Target: a lattice parameter a of 3.46 Å for NaZnHCl2 (Pmmm), within 0.01 Å. The setting varied is pressure, and the lattice parameter a is calculated with PET-OMat-S using UPET 0.3.1. Only the following settings can be checked: 0, 5, 10, 15 and 20 GPa.

Starting at 5 GPa yields 3.36 Å.

So far the value is too low, and pressure usually shortens the lattice parameters. On that basis 0 GPa is next. Outcome: 3.46 Å. This lies within tolerance of the target of 3.46 Å, and the search ends after two runs.